# Finding the pressure at which TiCu (P4/nmm) reaches a target density

Find the pressure at which TiCu (P4/nmm) has a density of 7.02 g/cm³, within 0.04 g/cm³. The runs use PBEsol in VASP. Runs are possible only at 0, 5, 10, 15 and 20 GPa.

Run 1, at 0 GPa, gives 6.69 g/cm³. The value is too low. We know that pressure raises the density, so 10 GPa is the setting to try, and it yields 7.11 g/cm³. The results at 0 GPa and 10 GPa bracket the target. The next run is at 5 GPa, in between, and gives 6.91 g/cm³. The target 7.02 g/cm³ falls between the results for the adjacent settings 5 GPa and 10 GPa, and neither lies within the tolerance. The closest result is 7.11 g/cm³, for 10 GPa. A linear estimate gives about 7.7 GPa.